### Search among crystals that contain lithium for a crystal with a specified band gap

From 13 crystals that contain lithium, a crystal with a band gap of 1.8 eV, within 0.2 eV, was sought. Each candidate was calculated individually with PBE in FLEUR MaX-R8.1. All crystal structures had been relaxed with r2SCAN before these calculations. The following table gives the mean atomic mass of each candidate, which was available beforehand.

\begin{tabular}{lr}
\hline
candidate & mean atomic mass (u) \\
\hline
LiHgCl3 (cubic perovskite) & 63 \\
LiMg2Ag (Heusler) & 41 \\
LiAsSe2 (P4/mmm) & 60 \\
NaLiCl2 (P4/mmm) & 25 \\
RbLiSe (half-Heusler) & 57 \\
LiPt7 (Fm-3m) & 172 \\
LiAsSe2 (C2/m) & 60 \\
LiNbO2 (P6\_3/mmc) & 33 \\
LiAuCl2 (R-3m) & 69 \\
LiAgCl2 (R-3m) & 46 \\
LiCuCl2 (R-3m) & 35 \\
LiI (rock salt) & 67 \\
LiCl (rock salt) & 21 \\
\hline
\end{tabular}

Candidates were selected using the trend found earlier for crystals that contain lithium: a higher mean atomic mass mostly came with a smaller band gap.

The first candidate was LiAsSe2 (P4/mmm), for which the band gap came out as 0.0 eV.

The value was below the target. A crystal with a lower mean atomic mass, LiNbO2 at 33 u, was calculated next and yielded 1.7 eV.

This value agreed with the target of 1.8 eV within the tolerance, and the crystal was taken as the one sought.